Our task concerns Cu3SbS4 (I-42m). We look for the biaxial strain in the (100) plane at which its density is 4.587 g/cm³, within 0.004 g/cm³. The calculations use HSE06 and run in the unnamed plane-wave code. Only the following settings can be chosen for a run: 0, +0.8, +1.6 and +2.4 %.

At +2.4 %, the first calculation yields 4.558 g/cm³. The current value is too low. Here the physics helps, since stretching a crystal usually lowers its density. The next setting is therefore +0.8 %. It gives 4.612 g/cm³. Draw a straight line through the last two runs. It reaches the target at about +1.54 %. The nearest available setting is +1.6 %, which gives 4.585 g/cm³. The result is close enough to the target of 4.587 g/cm³. We can stop the search now.